## Picking out one of the crystals that contain antimony by its mean nearest-neighbour distance

We search 9 crystals that contain antimony for a mean nearest-neighbour distance of 2.0380 Å, within 0.0400 Å, calculating one candidate at a time with SevenNet-l3i5 in SevenNet 0.13.0. The mean atomic mass is known for all candidates. The table collects it.

```
candidate,structure,mean atomic mass (u)
Y2AlRe2Sb,Amm2,116
Zn3GaNi3Sb,Amm2,70
In2SbP,R-3m,96
GaAlSb2,P4/mmm,85
BiSbAsPO8,Pm,47
AlIn3Sb4,Pm,107
NaSb,NiAs type,72
SrSn2Sb2,P-3m1,114
B3SbP2,Cmc2_1,36
```

Earlier results for crystals that contain antimony show that those with a higher mean atomic mass mostly have a larger mean nearest-neighbour distance. We use this to guide the choice. Our first choice, NaSb, yields 2.9725 Å. We need a lower value, so we choose B3SbP2, with a lower mean atomic mass of 36 u. Its result is 2.0152 Å. This crystal meets the requirement, and we end the search.